**How the pressure can bring TlBiS2 (R-3m) to a wanted band gap**

In this section I look for the pressure that brings the band gap of TlBiS2 (R-3m) to 0.641 eV, within 0.008 eV, with calculations done in GPAW 26.7.0 at the r2SCAN level. Only the settings 0, 0.5, 1.5 and 2 GPa were available for the runs.

The first run, at 0 GPa, gives 0.657 eV. Run one used an end setting and came out too high. That leaves settings on one side only. Next is 1.5 GPa, which gives 0.533 eV.

Because the target falls between the values at 0 GPa and 1.5 GPa, I ran the next calculation at 0.5 GPa, in between, and obtained 0.615 eV. Neither 0 GPa nor 0.5 GPa meets the tolerance, although the target of 0.641 eV lies between their results and the two settings are neighbours. The closest result is 0.657 eV, from 0 GPa. Drawing a straight line between both results gives about 0.19 GPa for the target.